For C (diamond), the question was at which strain along [111] under uniaxial stress its volume per atom would equal 5.612 Å³, within 0.010 Å³. It was answered with r2SCAN+D4 calculations run in the unnamed plane-wave code. No runs were possible at settings other than -2.4, -1.2, 0, +1.2 and +2.4 %.

The search began at +1.2 %, which gave 5.676 Å³.

The last value was too high. The next setting, 0 %, was taken from the side indicated by the fact that stretching a crystal usually gives it more volume, and the run gave 5.614 Å³.

That value was close enough to 5.612 Å³, and the search stopped there, having taken two runs.